## Searching crystals that contain vanadium for a wanted degree of spin polarisation near the Fermi level

Problem: which of 8 crystals that contain vanadium has a degree of spin polarisation near the Fermi level of 34.64 %, within 1.00 %? The degree of spin polarisation near the Fermi level is calculated with LAK in VASP 6.6.1, one candidate at a time. The crystal structures were relaxed beforehand with another method, PBE+D3(BJ).

The mean atomic mass of each candidate is already known:

\begin{tabular}{lrr}
\hline
candidate & structure & mean atomic mass (u) \\
\hline
VMoSe2S2 & P3m1 & 61.5 \\
ScVTe2Se2 & P-6m2 & 84.8 \\
VSbAs2I2 & P-6m2 & 96.1 \\
VMoS4 & P-6m2 & 45.9 \\
VPtS4 & P2/m & 62.4 \\
VWSe4 & P-6m2 & 91.8 \\
VBiSe4 & P-6m2 & 96.0 \\
VPtSe4 & P2/m & 93.7 \\
\hline
\end{tabular}

For crystals that contain vanadium, earlier results suggest that a higher mean atomic mass mostly comes with a lower degree of spin polarisation near the Fermi level. The candidates are picked with this in mind.

The search begins with VWSe4, which gives 43.43 %.

Above the target: a higher mean atomic mass is needed, and VSbAs2I2, at 96.1 u, gives 34.58 %.

The search therefore ends here, after two runs, with the crystal that reaches 34.64 %.